The aim was to find the biaxial strain in the (001) plane for which the mean nearest-neighbour distance of Na3VO4 (I-42m) equals 1.9465 Å within 0.0004 Å. All runs used PBEsol in VASP. Calculations are available only at the following settings: 0, +0.8, +1.6 and +2.4 %.

The first setting, 0 %, gives a value of 1.9379 Å. Because stretching a crystal usually moves its atoms apart, a value that is too low indicates on which side the target lies. The next run was therefore made at +1.6 % and yielded 1.9436 Å. From a linear estimate based on the last two runs, the target should be reached near +2.41 %. The run at +2.4 %, the nearest available setting, gives 1.9464 Å. This lies within the tolerance of the target value, and the search therefore stops here.

The calculations described above are listed in the following table in the order in which they were performed.

\begin{tabular}{lr}
\hline
strain (\%) & mean nearest-neighbour distance (Å) \\
\hline
0 & 1.9379 \\
1.6 & 1.9436 \\
2.4 & 1.9464 \\
\hline
\end{tabular}